### The effective hole mass across crystals that contain arsenic and the search for a target value

Which of 10 crystals that contain arsenic has an effective hole mass of 0.284 mₑ, within 0.010 mₑ? The effective hole mass is calculated for one candidate at a time with SCAN in VASP. Prior to these calculations, the structures were relaxed with r2SCAN.

Values of the band gap are already available for all candidates from earlier calculations and are summarized in the following table.

| candidate | structure | band gap (eV) |
|---|---|---|
| Al4CdAs4S | R3m | 1.914 |
| Ca8BiAs3O2 | Amm2 | 1.482 |
| CrAsO4 | Cmcm | 1.696 |
| Al3Sb2As | Cm | 1.084 |
| AlIn5As3P3 | P3m1 | 0.646 |
| Al5GaIn2As8 | Imm2 | 1.004 |
| Al4As3P | Pmm2 | 1.613 |
| AlGa5In2As8 | Cm | 0.301 |
| Al4CdAs4Te | R3m | 0.996 |
| AlIn4As3P2 | R3m | 0.446 |

Among crystals that contain arsenic, a larger band gap has mostly gone together with a larger effective hole mass in earlier results, and the choice of candidates is guided by this.

The search begins with AlGa5In2As8. Its effective hole mass is 0.071 mₑ.

Because this is too low, the search moves to AlIn4As3P2, a crystal with a larger band gap of 0.446 eV. Its result is 0.103 mₑ.

From the last two results, a linear estimate suggests a band gap of about 1.266 eV. We therefore calculate Al3Sb2As, whose band gap of 1.084 eV is the closest left, and obtain 0.208 mₑ.

The last two results define a straight line that reaches the target at a band gap of about 1.546 eV. The nearest candidate still available is Ca8BiAs3O2, with 1.482 eV, and its result is 0.323 mₑ.

For the wanted crystal, the guiding rule and the computed results point to a band gap in the range from 1.084 eV to 1.482 eV. None of the candidates not yet tried lies within that range, and so the search stops after the four runs. The nearest value we obtained was 0.323 mₑ, for Ca8BiAs3O2.